Question: at which pressure does the mean nearest-neighbour distance of Co3MoSi3Ge (R3) reach 2.3100 Å, within 0.0006 Å? Answered by calculations with PBEsol in Quantum ESPRESSO 7.5. Restriction: the setting is limited to 0, 2, 4 and 6 GPa.

Run 1 (0 GPa): 2.3222 Å.

It is known that pressure usually brings the atoms closer together. With the value too high, the search moves to 2 GPa, which gives 2.3180 Å.

The linear estimate is about 5.8 GPa, and the nearest setting available is 6 GPa. It gives 2.3096 Å.

This is within the tolerance, and the search ends.